Determination of the biaxial strain in the (0001) plane that sets the volume per atom of Zr2Ti3N5 (R-3m)

This section determines the biaxial strain in the (0001) plane for which Zr2Ti3N5 (R-3m) has a volume per atom of 10.31 Å³, with a tolerance of 0.01 Å³. The calculations were done with SIESTA 5.4.2 at the AM05 level. Calculations are available only at the following settings: -1, -0.5, 0, +0.5 and +1 %.

The first run, at 0 %, gives 10.35 Å³.

The current result is too high. Since stretching a crystal usually gives it more volume, the next run uses -0.5 %, on the side this indicates. It gives 10.29 Å³. Settings -0.5 % and 0 % are adjacent among those available, and the target of 10.31 Å³ lies between their results. Neither result is within the tolerance. The closest is that of -0.5 %, at 10.29 Å³. Linear interpolation between the two results reaches 10.31 Å³ at about -0.33 %.